Among 11 crystals of four elements, one with a band gap within 0.2 eV of 4.4 eV is sought. Calculations with WC in SIESTA are run for one candidate at a time. The geometries come from an earlier relaxation with PBE. Below, each candidate is shown with its mean atomic mass, which is available in advance.

```
candidate	structure	mean atomic mass (u)
MgCd2Te2Se	P3m1	97.22
Sc2AlGaO6	R3	28.26
Al2Ga2InP5	Cm	46.31
KAgH2O2	Amm2	30.16
LuScGa2O6	P-3m1	45.54
ScAl3Ga2N6	P3m1	29.12
ZrSiGeO6	P2	31.99
TaSi5Ge3C3	P3m1	47.94
BaPd2BiSb	Pmm2	136.18
ZrHfPb2O6	P4/mmm	78.01
FeCoCuPb	F-43m	96.38
```

Among crystals of four elements, a higher mean atomic mass has mostly gone with a smaller band gap in earlier results, and the search uses this as a guide.

A first calculation for KAgH2O2 yields a band gap of 0.0 eV. The result falls short of the target. Moving to a lower mean atomic mass, the next candidate is Sc2AlGaO6 (28.26 u), which gives 4.4 eV. With this result, the search has found its crystal.